Selecting from films that contain thorium by density of states near the Fermi level

With r2SCAN in the unnamed plane-wave code, the density of states near the Fermi level of 12 films that contain thorium is calculated in turn to find one within 0.03 states/eV per atom of 0.85 states/eV per atom. Earlier calculations supply the following values of mean nearest-neighbour distance:

```
candidate         crystal structure                     film  mean nearest-neighbour distance (Å)
ThNi(100)                         –  14 Å, Th at the surface                                 2.72
Th4AgHg(101)                      –   9 Å, Hg at the surface                                 3.10
Th3LuSi2Ge2(010)                  –  12 Å, Lu at the surface                                 2.85
ThGaRh(10-10)                 P-62m                   18.4 Å                                 2.75
ThPd(001)                      Pnma                    5.8 Å                                 2.83
ThPt2Si2(100)                P4/nmm                    4.3 Å                                 2.53
Th3Na(111)               Cu3Au type                    5.7 Å                                 3.36
ThRu2Ge2(100)                I4/mmm                    8.5 Å                                 2.55
ThRh2(10-10)               P6_3/mmc                    8.1 Å                                 2.65
ThReB4(010)                    Cmmm                   14.3 Å                                 2.03
ThAl2(11-20)                 P6/mmm                   11.0 Å                                 2.80
ThPd2Si2(100)                I4/mmm                    8.4 Å                                 2.55
```

In earlier results for films that contain thorium, mean nearest-neighbour distance and density of states near the Fermi level mostly rise together, a larger mean nearest-neighbour distance coming with a higher density of states near the Fermi level. The next candidate is chosen accordingly.

1. Calculated first, Th4AgHg(101) gives 1.28 states/eV per atom.
2. The value is too high, so ThNi(100) is tried next for its smaller mean nearest-neighbour distance of 2.72 Å. It gives 0.86 states/eV per atom.

Being close enough to 0.85 states/eV per atom, this crystal ends the search.